Finding the biaxial strain in the (001) plane that gives WMoSe2S2 (Pm) the wanted minimum optical phonon frequency

This entry tracks the search for the biaxial strain in the (001) plane that brings the minimum optical phonon frequency of WMoSe2S2 (Pm) to 126.81 cm⁻¹, within 0.70 cm⁻¹, using PBE+D3(BJ) calculations in VASP. Keep in mind that results exist only at -4.5, -3, -1.5 and 0 %.

At 0 %, the first result is 122.73 cm⁻¹.

At the end of the range, the first run gave a value that is too low. That leaves settings on one side only. Next is -1.5 %, which gives 127.04 cm⁻¹.

This is close enough to the target of 126.81 cm⁻¹, and the search ends after two runs.

Between the runs, an interpolated estimate for exactly 126.81 cm⁻¹ is about -1.42 %.